## Search over pressure for a given lattice parameter a of TaNbSi2 (R-3m)

Which pressure brings the lattice parameter a of TaNbSi2 (R-3m) to 3.495 Å, within 0.006 Å? Calculations with PET-MAD-S 1.6, done in UPET, settle this. The available settings are 0, 5, 10 and 20 GPa. No other setting can be run.

Start at 10 GPa. The run gives 3.547 Å. The value is too high. We know that pressure usually shortens the lattice parameters. So we move to 20 GPa. The result is 3.491 Å. This is close enough. The search stops.